This section finds the share of Ga replaced by In giving GaSe (single layer) an electron affinity of 4.062 eV, within 0.020 eV, using PBEsol calculations in VASP 6.6.1. The permitted settings are 0, 33.3, 66.7, 83.3 and 100 %. No other values can be requested.

Starting value: 3.947 eV at 66.7 %.

The result is too low. A second point at 83.3 % is needed to establish the direction. It gives 4.051 eV. This value meets the target within the tolerance, and the search is finished after two runs.